## Finding the biaxial strain in the (0001) plane that sets the band gap of ZnGeN2 (R-3m)

Which biaxial strain in the (0001) plane brings the band gap of ZnGeN2 (R-3m) to 2.263 eV? We accept results within 0.020 eV. Each run is done with VASP 6.6.1 at the mBJ level. Structure relaxation was done separately, with PBEsol. Runs are only possible at -3.6, -2.4, -1.2 and 0 %.

Run 1 is at −1.2 % and gives 2.414 eV. We are above the target. With one point the direction is unclear, so the next run is at −3.6 %. It yields 2.664 eV.

From a linear estimate, the target lies at about +0.2 %. We pick 0 %, the nearest available setting, and get 2.253 eV. This matches 2.263 eV within the tolerance. No further runs are needed.